## Finding the strain along [1-100] under uniaxial stress at which Al2O3 (R-3c) reaches a given minimum direct gap

At which strain along [1-100] under uniaxial stress does the minimum direct gap of Al2O3 (R-3c) reach 6.363 eV, within 0.010 eV? optB88-vdW calculations in VASP answer this. The geometries used here had been relaxed with r2SCAN. Calculations are available only at the following settings: -1.6, -0.8, 0, +0.8 and +1.6 %.

At 0 %, the first run yields 6.451 eV. The result lies above the target, and one run cannot show which way to move. The run at -0.8 % gives 6.505 eV. By a linear estimate, the target lies at about +1.30 %. The next run uses the nearest available setting, +1.6 %, and gives 6.268 eV. The last two runs, joined by a straight line, meet the target at about +0.64 %. The run at +0.8 %, the nearest available, gives 6.361 eV. This is within the tolerance, which ends the search after four runs.